**Finding a crystal with a set bulk modulus among crystals of two elements**

Here the question was which of 13 crystals of two elements reaches a bulk modulus of 118 GPa, to within 5 GPa. The candidates were done one after another with PBEsol in VASP. From earlier calculations, the mean nearest-neighbour distance of each candidate is already known:

```
candidate,mean nearest-neighbour distance (Å)
ZrHf5 (P-6m2),2.9066
KLi (CsCl type),3.8678
SrPt2 (cubic Laves),2.9001
LaY (WC type),3.5693
Sn3N4 (I-43d),2.0585
OsO2 (rutile),1.9533
Mg2Si (antifluorite),2.7387
TiSi2 (P6_222),2.5579
Ta3Al5 (Pmmm),2.7515
InPt (CsCl type),2.8299
TiCl2 (fluorite),2.6502
CdAu (Pmma),2.9024
YIn3 (Cu3Au type),3.2296
```

The choice is guided by earlier results for crystals of two elements: in those, a larger mean nearest-neighbour distance mostly came with a lower bulk modulus.

The search begins with SrPt2. Its bulk modulus is 137 GPa.

The value is too high. Going to a larger mean nearest-neighbour distance leads to ZrHf5 at 2.9066 Å, which gives 111 GPa.

Since the value falls short, the next candidate is CdAu, whose mean nearest-neighbour distance of 2.9024 Å is smaller. The result is 118 GPa.

This crystal is the answer, since its result is within the tolerance of the target.